The biaxial strain in the (0001) plane giving W2SeS3 (P3m1) a volume per atom of 17.295 Å³ (within 0.030 Å³) is sought. Each run uses GFN1-xTB in tblite 0.8.0. Runs are available only at -1, -0.5, 0, +0.5 and +1 %.

The first calculation, at -1 %, gives 17.149 Å³. Because stretching a crystal usually gives it more volume, a value that is too low calls for a step toward 0 %. Run at 0 %: 17.441 Å³. Estimate by straight line: -0.50 %. Next run at -0.5 %: 17.294 Å³. That meets the tolerance. No further runs needed.